For VW (Cmmm), the biaxial strain in the (001) plane was varied to bring the in-plane stress to -5.08 GPa, within 0.90 GPa. Each run was a MACE-MPA-0 calculation in MACE. We were able to run the calculations at -2, -1, +1 and +2 % and at no other settings.

The first setting tried was +2 %, and the result was 8.32 GPa. At this point the value was too high. From physics, more stretching needs more tensile stress. Following this, +1 % was run next and gave 4.34 GPa. From a straight line through the two most recent runs, the target lay at about -1.4 %. The next run was made at -1 %, the nearest available setting, and gave -4.75 GPa. The result was within the tolerance, and the search ended here after three runs.

Every calculation mentioned so far is shown in the table below, listed in the order in which it was run.

<table>
<tr><th>strain (%)</th><th>in-plane stress (GPa)</th></tr>
<tr><td>2</td><td>8.32</td></tr>
<tr><td>1</td><td>4.34</td></tr>
<tr><td>-1</td><td>-4.75</td></tr>
</table>